Which of 14 crystals that contain zirconium reaches a formation energy of −3.2330 eV/atom, to within 0.1000 eV/atom? Candidates are calculated in turn with PBE in GPAW.

Earlier calculations give the mean nearest-neighbour distance of each candidate, listed in the table below.

```
candidate           structure  mean nearest-neighbour distance (Å)
MgZr4GeC2               P-6m2                               2.4998
ZrSnO3                   P4mm                               2.0997
Zr2TiNbSi4                 Pm                               2.5498
BaZrSe3              P6_3/mmc                               2.8774
Zr2HfSnS8                C2/m                               2.5726
ZrGeO3       cubic perovskite                               2.2303
ZrAl2                    Fddd                               2.7051
SrZr2PbO6                Pmm2                               2.1550
ZrHfB4                   Immm                               2.0587
ZrHfTiO6                 P3m1                               2.1278
ZrSi2N4                 I-42d                               1.8033
Sc3Zr3FeTe2              Amm2                               2.8190
ZrTiO4                   Cmmm                               2.0060
Zr2HfN3                P2_1/m                               2.2652
```

The choice is guided by earlier results for crystals that contain zirconium: in these, a larger mean nearest-neighbour distance mostly comes with a higher formation energy. The first candidate is Sc3Zr3FeTe2, with a formation energy of −0.5882 eV/atom. This is too high, so a crystal with a smaller mean nearest-neighbour distance is next: ZrTiO4, with 2.0060 Å. It gives −3.1700 eV/atom. This crystal is the one sought, which ends the search after two runs.